Finding the right biaxial strain in the (001) plane for a target volume per atom of Ba2TiSnO6 (Pmm2)

For Ba2TiSnO6 (Pmm2), which biaxial strain in the (001) plane brings the volume per atom to 13.957 Å³, give or take 0.030 Å³? We find out by running CHGNet 0.3.0+D3(BJ) in the chgnet package. Only the settings -2, -1, 0, +1 and +2 % can actually be computed here.

A first run at 0 % comes out at 13.779 Å³. So far the result is too low. We know that stretching a crystal usually gives it more volume. That points us to +1 %, and this run gives 13.939 Å³. That meets the target, so we stop after two runs.